The question here is the strain along [0001] under uniaxial stress at which GaBO3 (R-3c) attains a basal-plane lattice thermal conductivity at 300 K of 16.16 W/(m K), within 0.20 W/(m K), and it is answered by calculations with PET-MAD-S 1.6 in UPET 0.3.1. Runs could be performed at -1.6, -0.8, 0, +0.8 and +1.6 % and at no other settings.

At −1.6 %, the first run yields 16.87 W/(m K).

With the first run placed at the extreme end of the range and its result too high, the search could only move in one direction. −0.8 % was therefore tried next, giving 16.08 W/(m K). The result falls within the tolerance, which concluded the search.